Calculations with PET-OMat-S in UPET 0.3.1, one candidate at a time, are to find which of 12 crystals of space group Imm2 has a volume per atom of 30.60 Å³ within 0.80 Å³. Each candidate's mean atomic mass, known beforehand, is given below.

```
candidate     mean atomic mass (u)
TaCo2Ru2W                    114.1
Ga2MoB2                       51.4
Fe3PtB4                       50.7
In2GeTe2S2                    88.8
Ti2Mo2CN                      52.3
HfNb2CN2                      67.4
BaSrZr2O6                     50.3
Al3SbAsP                      51.4
Au2GeTe3                     141.6
CsKBa4As2Br4                  99.2
In2Se2S                       83.9
Mg4CdSe4S                     55.8
```

Since earlier results for crystals of space group Imm2 mostly pair a higher mean atomic mass with a larger volume per atom, the search is steered accordingly. For Mg4CdSe4S, the first candidate, the volume per atom comes out as 26.75 Å³. The result is too low, which points to a higher mean atomic mass. The next candidate is therefore HfNb2CN2, with a mean atomic mass of 67.4 u, and it gives 11.49 Å³. For HfNb2CN2, the result departs from the target despite the rule of thumb. The mean atomic mass is evidently not the only factor, and the search proceeds. Since the result is too low, TaCo2Ru2W is taken next, with its higher mean atomic mass of 114.1 u. It gives 13.82 Å³. Since the result is too low, Au2GeTe3 is taken next, with its higher mean atomic mass of 141.6 u. It gives 31.36 Å³. This crystal matches the target, and the search ends here.